Here I look among 12 crystals of space group P6/mmm for one with a Drude plasma energy of 10.1 eV within 0.2 eV, calculating each candidate in turn with r2SCAN in VASP. For each candidate I already know the volume per atom from earlier calculations:

| candidate | volume per atom (Å³) |
|---|---|
| LaRu2 | 22.781 |
| SrSi2 | 22.692 |
| MgB2 | 9.510 |
| LaPd2 | 22.613 |
| Al2Mo | 14.974 |
| ZrC2 | 9.846 |
| NbB2 | 9.345 |
| LaCu2 | 20.623 |
| ZrP2 | 16.365 |
| YSi2 | 19.106 |
| YGa2 | 20.827 |
| TaC2 | 9.194 |

Among crystals of space group P6/mmm, a larger volume per atom has mostly gone with a lower Drude plasma energy in earlier results, and this guides my choice. First I calculate MgB2: 7.2 eV. To bring the value up I need a smaller volume per atom, so I calculate TaC2 (9.194 Å³) and find 10.0 eV. With this I have found the crystal for the target of 10.1 eV after two runs.